Our aim is to tune the biaxial strain in the (010) plane until the volume per atom of ZrTiSi4 (C2/m) equals 15.15 Å³ within 0.02 Å³, with every step computed using PBEsol in Quantum ESPRESSO. The settings available for the runs are limited to -1, -0.5, 0, +0.5 and +1 %.

A first calculation at -0.5 % returns 15.04 Å³. The result up to this point is too low. It is known that stretching a crystal usually gives it more volume, so the setting has to be shifted accordingly, and with 0 % the calculation gives 15.14 Å³. Since this is within the tolerance, no further runs are needed, and the search ends after two runs.